The aim is to find the thickness of a film with (101) faces at which Zr2Au (I4/mmm) has a density of states near the Fermi level of 0.71 states/eV per atom, to within 0.02 states/eV per atom. The runs use PBEsol in GPAW 26.7.0. Calculations can be done at 6.3, 9.4, 12.6 and 15.7 Å and at no other setting.

Run one is at 9.4 Å and yields 0.86 states/eV per atom.

The value is above the target. To see which way the setting acts, we try 12.6 Å and get 0.81 states/eV per atom.

Closer, but not there yet. We continue to 15.7 Å and get 0.72 states/eV per atom.

This meets the target, and we stop.